Adjusting the biaxial strain in its plane to reach a set film height in Mg2SnBr6 (single layer)

Using PBEsol in GPAW, we determined the biaxial strain in its plane required for the film height of Mg2SnBr6 (single layer) to equal 3.308 Å within 0.009 Å. Runs are available at -1.6, -0.8, 0, +0.8 and +1.6 % and at no other settings.

The first calculation, at -0.8 %, gave 3.325 Å. With the value too high and only one run available, the direction was uncertain, so a second calculation was carried out at -1.6 %. It gave 3.368 Å. This moved away from the target. We therefore turned to the opposite side and calculated at 0 %, obtaining 3.282 Å. No setting met the tolerance. The target of 3.308 Å lies between the results for -0.8 % and 0 %, which are neighbouring settings, but neither result is close enough. The nearer of the two is -0.8 %, with 3.325 Å, and linear interpolation between them places the target at about -0.48 %.